## A search of crystals that contain palladium for a given Debye temperature

The Debye temperature is to be calculated with PET-MAD-S 1.6 in UPET 0.3.1, one crystal at a time, until one of 15 crystals that contain palladium is found with a value of 214 K, within 10 K.

Known values of the mean atomic mass for the candidates are as follows.

```
candidate            mean atomic mass (u)
ZnAl4Pd (R-3m)                       46.6
Cu2PdO4 (I4_1/a)                     42.5
Al3GaPd4 (R3)                        72.0
Ti4PdPt3Sn4 (P-43m)                 113.2
Ca2AuPd3Si4 (C222)                   70.9
AuPdSn6Bi2 (P2)                     143.4
ZnPdP4 (Pc)                          49.3
CoPdSeO (R3m)                        65.1
PdPtSi2 (Cc)                         89.4
AuPd (P4/mmm)                       151.7
Pd3PtSi2Ge2 (Pm)                     89.5
LuPd3 (Cu3Au type)                  123.6
KNaPdH4 (I-4m2)                      24.6
Ag3Pd3Sn2 (R3m)                     110.0
Pd4Bi4Te3Se (R3)                    143.6
```

The choice of candidates is guided by a trend seen in earlier results for crystals that contain palladium: where the mean atomic mass is higher, the Debye temperature is mostly lower.

The first run is for Ca2AuPd3Si4 and gives 324 K. The result lies above the target, which points to a higher mean atomic mass. The next candidate is LuPd3, with 123.6 u, and it gives 272 K. The value is too high. We move to a higher mean atomic mass and take AuPd (151.7 u), which gives 207 K. This value satisfies the tolerance, and the search among the crystals stops with this one.